For Pt (fcc), the aim is a density of 16.164 g/cm³, within 0.500 g/cm³, and the quantity to be varied is the share of Pt replaced by Ag. The calculations were carried out at the PET-OMAD-S level in UPET. Calculations are, however, available only at 0, 25, 50, 75 and 100 %, so the answer must be drawn from these settings alone.

The first run, at 25 %, gives 18.866 g/cm³. This is too high, and a single run does not show in which direction to proceed, so a second run is made at 0 %. It gives 21.600 g/cm³.

A straight line through the last two runs reaches the target at about 50 %. The nearest available setting is 50 %, which gives 16.068 g/cm³. As this is within the tolerance of the target, the search is complete, having required three runs in all.